The target is a minimum optical phonon frequency of 89.71 cm⁻¹ for InN (wurtzite), with a tolerance of 0.50 cm⁻¹. We vary the biaxial strain in the (0001) plane and compute each setting with PBEsol in VASP 6.6.1. Runs are possible only at -1.5, 0, +1.5 and +3 %, and the search therefore stays within this set.

We start at 0 % and obtain 83.52 cm⁻¹. This is too low, and one run does not show which way to go, so we make a second run at -1.5 %. It gives 79.73 cm⁻¹. Drawing a straight line through the last two results, we expect the target at about +2.4 %. The run at +3 %, the nearest setting, yields 89.70 cm⁻¹. This lies within the tolerance, and the search ends after three runs.